### Target band gap for MgSiN2 (Pna2_1) and the strain along [100] under uniaxial stress that gets there

This search looks for the strain along [100] under uniaxial stress giving MgSiN2 (Pna2_1) a band gap of 3.937 eV, with a tolerance of 0.009 eV. Each run is a PBEsol calculation in VASP. For reference, the available settings are 0, +1, +2 and +3 %, and no others.

A first calculation at 0 % comes out at 4.056 eV. As the opening run used the end-most setting and the result was too high, the search can only go one way from here. +1 % gave 4.001 eV. By a linear estimate the target sits at about +2.2 %, so the next run is at the nearest available setting, +2 %. Result: 3.941 eV. Inside the tolerance, so no further runs are needed. Three runs in all.